We have 12 point defects in crystals that contain cobalt and want one with a defect formation energy of 4.710 eV, give or take 0.100 eV. The defect formation energy is calculated with PBE, using VASP 6.6.1, for one crystal at a time.

From earlier calculations we already know the maximum shift of a host atom of every candidate. These values are collected in the following table.

| candidate | crystal structure | defect | max. shift of a host atom (Å) |
|---|---|---|---|
| MnCoF4 | Cmm2 | Mn-on-Co antisite, cell of 24 atoms | 0.048 |
| KCoO2 | I-42d | O vacancy, cell of 31 atoms | 0.516 |
| Co3NiSi8 | Cmmm | Co vacancy (site 2 of 2), cell of 23 atoms | 0.059 |
| YCoIrSi2 | I-4m2 | Y-on-Co antisite, cell of 25 atoms | 0.276 |
| CoGe | P2_13 | Co vacancy, cell of 31 atoms | 0.099 |
| CoAuSi4 | C2/m | Si-on-Au antisite, −0.8% biaxial strain in the (10-10) plane, cell of 24 atoms | 0.072 |
| TiCoSi | P-62m | Si vacancy (next to 3 Co and 6 Ti), cell of 26 atoms | 0.220 |
| CoSn2 | I4/mcm | Sn interstitial, cell of 25 atoms | 1.548 |
| CoAs3 | Im-3 | As-on-Co antisite, cell of 32 atoms | 0.225 |
| FeCo4 | I4/mmm | Co vacancy (next to 8 Co and 4 Fe), cell of 24 atoms | 0.031 |
| CoCu2SiS4 | I-42m | Si-on-Cu antisite, cell of 32 atoms | 0.115 |
| Co2Ir | Immm | Ir vacancy, +4.5% biaxial strain in the (010) plane, cell of 23 atoms | 0.101 |

For point defects in crystals that contain cobalt, earlier results give a useful rule: the maximum shift of a host atom and the defect formation energy mostly rise together, so a larger maximum shift of a host atom points to a higher defect formation energy. We let this guide the search.

We start with the Si-on-Au antisite in CoAuSi4. Its defect formation energy is 0.340 eV.

Too low. We therefore choose the O vacancy in KCoO2, with a larger maximum shift of a host atom of 0.516 Å, and obtain 2.618 eV.

The result is below the target, so the next candidate should have a larger maximum shift of a host atom. We take the Sn interstitial in CoSn2, whose maximum shift of a host atom is 1.548 Å, and get 4.652 eV.

This result agrees with 4.710 eV within the tolerance, and the search ends with this crystal after three runs.